At which biaxial strain in the (0001) plane does the mean nearest-neighbour distance of GaIn3Se2S2 (R3m) reach 2.581 Å, within 0.002 Å? I answer this with MACE-MPA-0+D3(BJ) calculations in MACE. For this exercise, runs are possible at 0, +1, +2 and +3 % only.

The first calculation is at 0 %. It gives 2.558 Å. The value so far is too low. Since stretching a crystal usually moves its atoms apart, I know which side to search on, and I try +2 % next. It gives 2.577 Å. I moved in the right direction but fell short, so the next run is at +3 %, further on. It gives 2.587 Å. No setting reaches the target within the tolerance. The neighbouring settings +2 % and +3 % give results on either side of 2.581 Å, but neither is close enough. The closest is +2 %, with 2.577 Å. A straight line between the two results reaches 2.581 Å at about +2.4 %.